**Finding the pressure that gives BaHgF4 (R-3m) the desired lattice parameter c**

The search described below seeks the pressure at which BaHgF4 (R-3m) has a lattice parameter c of 19.55 Å, within 0.02 Å, with every run done with PBEsol in VASP. Runs are available at 0, 2, 4 and 8 GPa and at no other settings, which means the setting in question can only be one of these.

The initial run is made at 0 GPa and gives 19.99 Å. It is known that pressure usually shortens the lattice parameters. With the current value too high, this pointed the search toward 2 GPa, and the run there gave 19.86 Å. A straight line through the last two runs reaches the target at about 6.8 GPa, so the nearest available setting, 8 GPa, is taken next and gives 19.55 Å. This satisfies the tolerance, and the search is complete.